For BiBrO (P4/nmm), we look for the strain along [100] under uniaxial stress that gives a band gap of 2.572 eV, accepting a deviation of 0.004 eV. The runs are done with VASP at the r2SCAN+D4 level. Keep in mind that calculations are possible at -0.75, 0, +0.75 and +1.5 % and at no other settings.

We start at +0.75 % and obtain 2.524 eV. The result lies below the target. Since one run gives no direction, we probe at -0.75 % and get 2.573 eV. This lies within the tolerance around the target of 2.572 eV, so the search ends after two runs.